The question is at which pressure the density of AlCu3 (Fm-3m) comes to 7.95 g/cm³, within 0.04 g/cm³. It is settled by PBEsol calculations run in SIESTA 5.4.2. Runs are possible only at 0, 5, 10, 15 and 20 GPa.

Starting at 0 GPa: 7.50 g/cm³. Pressure raises the density. With the current value too low, that points to 10 GPa, which gives 7.93 g/cm³. That meets the target of 7.95 g/cm³: 10 GPa gives 7.93 g/cm³.